Which share of Se replaced by S gives MgSe (zinc blende) the lattice parameter a I wanted

The question is at which share of Se replaced by S the lattice parameter a of MgSe (zinc blende) reaches 5.9194 Å, within 0.0200 Å. I answered it with PET-OMat-S calculations in UPET 0.3.1. Runs are only possible at 0, 25, 50 and 100 %, so I'll stick to those.

First I tried 50 %. That gives 5.8460 Å. The value is below the target, and with a single point I can't tell the direction, so I tried 0 % next, which gives 5.9990 Å. Fitting a straight line to the last two points puts the target near 26 %, so I ran the closest available setting, 25 %, and got 5.9215 Å. This is close enough to 5.9194 Å, so no further runs were needed.